Target: a uniaxial stress of 5.3 GPa for Ba2ZrTiO6 (P4mm), within 0.5 GPa. The setting varied is strain along [100] under uniaxial stress, and the uniaxial stress is calculated with LDA using the unnamed plane-wave code. Runs are available only at -2, -1, +1 and +2 %.

Starting at -1 % yields -2.7 GPa. Current result: too low. It is known that more stretching needs more tensile stress. That points to +1 %, which gives 2.7 GPa. The next setting comes from a straight line through the last two runs, which hits the target at roughly +2.0 %. Nearest available is +2 %, with 5.2 GPa. That is within tolerance of the target, so the search stops here.